Using PBE+rVV10L in VASP 6.6.1, we searched for the pressure at which LaP (rock salt) has a mean nearest-neighbour distance of 2.92 Å, within 0.01 Å. Only 0, 2, 4 and 8 GPa are available as settings for the runs.

The run at 4 GPa gives 2.96 Å.

The current result is too high. Because pressure usually brings the atoms closer together, the search moved to 8 GPa, which gave 2.92 Å.

The search ends at 8 GPa, which gives 2.92 Å. This took two runs.